## How the biaxial strain in the (0001) plane must be set to reach the wanted band gap in In2SeS (P-6m2)

Find the biaxial strain in the (0001) plane that brings the band gap of In2SeS (P-6m2) to 0.63 eV within 0.03 eV. Calculations use PBE+D3(BJ) in VASP 6.6.1. The available settings are -1.6, -0.8, 0, +0.8 and +1.6 %. Runs cannot be performed anywhere else.

The first run, at 0 %, gives 0.54 eV. Since the result falls short of the target and one run gives no direction, we next try +1.6 % and obtain 0.26 eV. A linear estimate from the last two runs puts the target near −0.51 %. We take the closest setting, −0.8 %, and obtain 0.68 eV. The target of 0.63 eV falls between the results for −0.8 % and 0 %, which are adjacent settings, yet neither result is within the tolerance. We therefore report the closest, −0.8 %, at 0.68 eV. Linear interpolation between the two places the target at roughly −0.51 %.

Below is a summary of every run, listed in the order in which it was done.

```
strain (%)  band gap (eV)
0                    0.54
1.6                  0.26
−0.8                 0.68
```